### Finding the biaxial strain in the (0001) plane that gives SiPbC2 (R3m) a chosen band gap

What biaxial strain in the (0001) plane brings the band gap of SiPbC2 (R3m) to 0.313 eV? We accept anything within 0.020 eV and find it with PBE calculations in CP2K. The list of possible settings is short: -3, -2, -1 and 0 %. Nothing outside that list can be run.

Starting at 0 %, we get 0.683 eV. Since the first run sat at one end of the range and its value was already too high, there is only one direction left to go. So we move to −2 %, which gives 0.455 eV. From the last two runs, a linear estimate says about −3.2 %. We go to −3 %, as close as we can get, and the result is 0.318 eV. That falls within the tolerance, so we are done.